Among 9 crystals of three elements, a density of 3.4 g/cm³, within 0.2 g/cm³, is sought. Each candidate is calculated in turn with RPBE+D3 in VASP. Known mean atomic mass of the candidates:

```json
[
  {"candidate": "CeRh3B2 (P6/mmm)", "mean atomic mass (u)": 78.41},
  {"candidate": "CsSnI3 (cubic perovskite)", "mean atomic mass (u)": 126.46},
  {"candidate": "BaTiO3 (P4mm)", "mean atomic mass (u)": 46.64},
  {"candidate": "BPO4 (I-4)", "mean atomic mass (u)": 17.63},
  {"candidate": "Sr3SnO (Pm-3m)", "mean atomic mass (u)": 79.51},
  {"candidate": "LiAlH4 (P4/mmm)", "mean atomic mass (u)": 6.33},
  {"candidate": "BiClO (P4/nmm)", "mean atomic mass (u)": 86.81},
  {"candidate": "ZrBrN (Pmmn)", "mean atomic mass (u)": 61.71},
  {"candidate": "KFeF3 (cubic perovskite)", "mean atomic mass (u)": 30.39}
]
```

Among crystals of three elements, those with a higher mean atomic mass have mostly had a higher density in earlier results, and the search uses this. Starting with BPO4 gives a density of 2.7 g/cm³. The result lies below the target, so KFeF3 is tried next, as its mean atomic mass is higher (30.39 u). It gives 3.4 g/cm³. The result is within the tolerance. This crystal is the one sought, found after two runs.